Searching crystals of space group Fddd for a given mean nearest-neighbour distance

We have 9 crystals of space group Fddd and want the one whose mean nearest-neighbour distance is 2.0527 Å, give or take 0.0300 Å. Using PBE in Quantum ESPRESSO, we compute the mean nearest-neighbour distance candidate by candidate.

The mean atomic mass is already known for every candidate, as listed below.

```
candidate,mean atomic mass (u)
NaH2N,9.8
LaHO,52.0
AuHO,71.3
Cs2TaAgS4,85.4
TiGe2,64.4
TiSi2,34.7
In2Ir,140.6
K2TaAgS4,61.9
YHO,35.3
```

The choice is guided by earlier results for crystals of space group Fddd, in which those with a higher mean atomic mass mostly have a larger mean nearest-neighbour distance.

The first candidate is In2Ir, and its mean nearest-neighbour distance comes out as 2.7653 Å.

Since the result is above the target, we pick Cs2TaAgS4, with a lower mean atomic mass of 85.4 u. Result: 2.6677 Å.

The value is too high. Going to a lower mean atomic mass, the next candidate is TiSi2 at 34.7 u, giving 2.5417 Å.

Too high, so we move to a lower mean atomic mass and try NaH2N (9.8 u), which gives 1.3909 Å.

Let's close this search. Our rule and the runs so far tell us the right crystal should sit between 9.8 u and 34.7 u in mean atomic mass. There is no remaining candidate in that interval. Of everything we computed, TiSi2 came closest, with 2.5417 Å.